Here the question is which of 9 crystals that contain selenium has a minimum direct gap of 1.663 eV, within 0.050 eV. To answer it, I calculate the minimum direct gap with HSEsol in VASP 6.6.1, one crystal at a time. For the structures themselves I relied on a prior relaxation with PBE+D3(BJ). The table below gives the mean atomic mass of each candidate, which is known in advance.

| candidate | structure | mean atomic mass (u) |
|---|---|---|
| WMoSe2S2 | Pm | 83.64 |
| WMoSe4 | Pmmn | 99.28 |
| Bi2Se3 | R-3m | 130.97 |
| BiSb3Te2Se4 | Pm | 114.53 |
| WMoSe2S2 | P-6m2 | 83.64 |
| W2TeSe3 | Pmn2_1 | 122.03 |
| ZrHf2SeS5 | P3m1 | 76.39 |
| GaInSe2 | P-6m2 | 85.62 |
| WMoSe4 | P-6m2 | 99.28 |

For crystals that contain selenium, earlier results suggest that the minimum direct gap is mostly smaller where the mean atomic mass is higher. I let this guide the search. The first candidate is W2TeSe3. Its minimum direct gap comes out as 1.337 eV. Too low, so the next candidate should have a lower mean atomic mass. I pick BiSb3Te2Se4, with 114.53 u, which gives 0.519 eV. With BiSb3Te2Se4 the value moved the wrong way, which shows that the mean atomic mass is not the only thing that matters. The search goes on. To bring the value up, I go to a crystal with a lower mean atomic mass: ZrHf2SeS5 (76.39 u). It gives 1.802 eV. That is too high, so I turn to a crystal with a higher mean atomic mass: WMoSe2S2 (Pm), whose mean atomic mass is 83.64 u. It gives 1.685 eV. That matches the target of 1.663 eV, and I stop after four runs.